Which of 12 crystals of space group Cmmm that contain oxygen has a longitudinal speed of sound of 7.7 km/s, within 0.1 km/s? The longitudinal speed of sound is calculated with rigid-ion Morse in LAMMPS, one candidate at a time. Earlier calculations give the volume per atom of each candidate:

```
candidate     volume per atom (Å³)
Si3GeO8                      8.613
GeSnO4                      10.636
Ba3Zr2SnO9                  14.534
ZrGe3O8                     10.227
Sr3ZrTi2O9                  12.854
Ba2SrZr3O9                  14.643
Ba2SrZr2SnO9                14.377
Sr3Zr2SnO9                  14.085
Zr2TiSiO8                   11.046
TiSiGe2O8                    9.395
SiGeSn2O8                   10.356
Ba2CaSn3O9                  13.672
```

Among crystals of space group Cmmm that contain oxygen, a larger volume per atom has mostly gone with a lower longitudinal speed of sound in earlier results, and the search uses this as a guide.

First comes ZrGe3O8. Its longitudinal speed of sound is 9.0 km/s.

The result is too high. A crystal with a larger volume per atom follows, Sr3ZrTi2O9 at 12.854 Å³, and gives 7.7 km/s.

This is the crystal that was looked for, and the search stops here.